# Finding a crystal with a chosen longitudinal speed of sound among crystals of space group P4/mmm

Using Quantum ESPRESSO 7.5 with PBE, we calculate the longitudinal speed of sound of one candidate at a time until one of the 12 crystals of space group P4/mmm comes within 0.100 km/s of 4.617 km/s.

The following table gives the volume per atom for each candidate, as obtained in earlier calculations.

| candidate | volume per atom (Å³) |
|---|---|
| MgCdO2 | 12.0 |
| Ca2TeSe | 29.7 |
| AgAu | 17.8 |
| BaSrSeO | 27.7 |
| Li2BrCl | 19.1 |
| Sr2TeSe | 34.7 |
| LaSn2Pb | 29.0 |
| PdPt | 15.4 |
| GeSnS2 | 22.7 |
| CuSnPF | 17.9 |
| TaRuC2 | 10.7 |
| InH2F | 15.6 |

We can use what is known about crystals of space group P4/mmm. In earlier results, those with a larger volume per atom mostly had a lower longitudinal speed of sound, and we choose the next candidate accordingly.

The first candidate is InH2F, and its longitudinal speed of sound comes out as 4.950 km/s. Since we are above the target, we move to a larger volume per atom. The candidate is CuSnPF (17.9 Å³), and it gives 4.586 km/s. This crystal is the one we were looking for, since its result lies within the tolerance of the target.